### Finding the biaxial strain in its plane that sets the ionisation energy of MoO3 (single layer)

At which biaxial strain in its plane does the ionisation energy of MoO3 (single layer) reach 8.555 eV, within 0.006 eV? Calculations with PBEsol in GPAW 26.7.0 answer this. Runs are possible only at 0, +0.5, +1 and +2 %.

Start at +2 %. The result is 8.641 eV.

The first value was too high, and it came from an end setting. Only one direction is open. The next run uses +0.5 % and gives 8.558 eV. This is within the tolerance of the target value. We stop here after two runs.